The question is at which biaxial strain in the (010) plane the density of AlGa3AsP3 (Cm) comes to 3.83 g/cm³, within 0.01 g/cm³. It was answered by calculations with MACE-MPA-0 using MACE. Runs are restricted to the settings -1.5, 0, +1.5 and +3 %.

A first run was made at 0 % and gave 3.90 g/cm³. Because stretching a crystal usually lowers its density, a value that is too high indicates on which side the next setting should lie. Accordingly, +3 % was tried, with a result of 3.75 g/cm³. By a linear estimate, the target is reached at about +1.4 %. The run at the nearest setting, +1.5 %, yielded 3.83 g/cm³. The target of 3.83 g/cm³ was thus met within the tolerance, and no further runs were made.